### Pressure needed to reach a target lattice parameter a for Zn3Cd2Te4Se (R3m)

At which pressure does the lattice parameter a of Zn3Cd2Te4Se (R3m) reach 4.352 Å, within 0.003 Å? Calculations with r2SCAN in VASP answer this. At settings other than 0, 0.5, 1, 1.5 and 2 GPa, no runs can be done.

Starting at 0 GPa yields 4.383 Å.

So far the result is too high. Because pressure usually shortens the lattice parameters, the search turns to 1 GPa. The run there gives 4.353 Å. The target of 4.352 Å is met within the tolerance, and the search is complete after two runs.